We search 13 crystals that contain lanthanum for a Young's modulus of 119 GPa, allowing 7 GPa either way. One candidate at a time, the Young's modulus is calculated with PBE in the unnamed code. Earlier calculations give us a starting point: the volume per atom of each candidate, shown in the table below.

| candidate | structure | volume per atom (Å³) |
|---|---|---|
| LaAl3O6 | R3 | 10.33 |
| NaLaZr2O6 | Cmmm | 13.86 |
| KLaZr2O6 | Fm-3m | 14.42 |
| LaC2 | I4/mmm | 17.11 |
| LaGd3O6 | Pm | 15.01 |
| La4BiSb | I4mm | 33.72 |
| LaZn | CsCl type | 26.67 |
| La2FeCoSi2 | P-4m2 | 20.03 |
| La2Si2O7 | Fd-3m | 11.60 |
| La4N2O3 | Pnnm | 17.75 |
| CaLaFe2O6 | Fm-3m | 11.15 |
| LaTi2CuO6 | P4/mmm | 11.80 |
| LiLaZrTiO6 | P2/m | 12.66 |

When choosing among crystals that contain lanthanum, it helps that a larger volume per atom has mostly gone with a lower Young's modulus in earlier results for such crystals. We let this guide the search.

The search opens with NaLaZr2O6, whose calculated Young's modulus is 217 GPa. The result is above the target. We therefore move to a larger volume per atom and try LaZn (26.67 Å³), which gives 64 GPa. From a straight line through the previous two results, the target should sit at a volume per atom near 22.07 Å³. The best match left is La2FeCoSi2, whose volume per atom is 20.03 Å³, and it gives 97 GPa. A linear estimate from the last two results suggests a volume per atom of roughly 15.60 Å³. LaGd3O6, with 15.01 Å³, is the nearest candidate left, and its result is 101 GPa. The value lies below the target, so we turn to KLaZr2O6, whose volume per atom of 14.42 Å³ is smaller. It comes out at 217 GPa. At this point the search has run out of candidates. Based on what we have computed and on the rule we followed, a crystal with a volume per atom between 14.42 Å³ and 15.01 Å³ is what we need, yet no untried candidate has one. Of everything computed in five runs, LaGd3O6 came closest with 101 GPa.